**Screening crystals that contain zirconium for effective hole mass**

Which of 10 crystals that contain zirconium has an effective hole mass of 0.27 mₑ, within 0.04 mₑ? The effective hole mass is calculated with PBEsol in GPAW 26.7.0, one candidate at a time. All calculations use crystal structures relaxed previously with PBE. Earlier calculations provide the band gap of all candidates. They are listed here.

```
candidate   structure  band gap (eV)
LiZrTiBiO6         Cm          2.981
ZrSi5C6          P3m1          0.702
ZrHfSnO6         P3m1          2.408
ZrHfTiO6         P3m1          1.835
ZrHfGeO6         P3m1          1.939
ZrSi2GeO8          Pm          1.457
Ba3ZrSn2O9     P4/mmm          1.175
ZrCdB2O6          R-3          3.651
ZrHf3O8         P-43m          4.121
Sr2ZrHfO6        I4/m          3.741
```

Earlier results for crystals that contain zirconium show that those with a larger band gap mostly have a larger effective hole mass. This trend guided the choice of candidates.

ZrHf3O8 comes first and gives an effective hole mass of 1.73 mₑ. With the value too high, the next candidate is Ba3ZrSn2O9, with a smaller band gap (1.175 eV). It yields 1.38 mₑ. Too high, so the search moves to a smaller band gap. ZrSi5C6, with 0.702 eV, gives 0.29 mₑ. This is the crystal sought. The search took three runs.